We have 8 crystals with the antifluorite structure, and we want to find one with a minimum direct gap of 4.149 eV, within 0.080 eV. The minimum direct gap is calculated with WC in Quantum ESPRESSO, one candidate at a time. Earlier calculations give us the volume per atom of every candidate. These values are collected in the following table.

```
candidate  volume per atom (Å³)
Rb2Se                    41.906
Rb2Te                    50.167
Li2Se                    17.534
Rb2S                     37.893
Rb2O                     25.008
Li2O                      8.059
Li2Te                    22.501
Li2S                     15.230
```

Among crystals with the antifluorite structure, a larger volume per atom mostly goes together with a smaller minimum direct gap, as earlier results show. This gives us a useful hint for choosing the next candidate.

We start with Rb2O, whose minimum direct gap comes out as 2.244 eV.

Too low, so next comes Li2O with a smaller volume per atom of 8.059 Å³, giving 5.277 eV.

From a straight line through the two most recent results, we aim for a volume per atom of about 14.362 Å³. The nearest candidate left is Li2S, at 15.230 Å³, and the calculation gives 4.131 eV.

We can stop here: this crystal meets the target of 4.149 eV.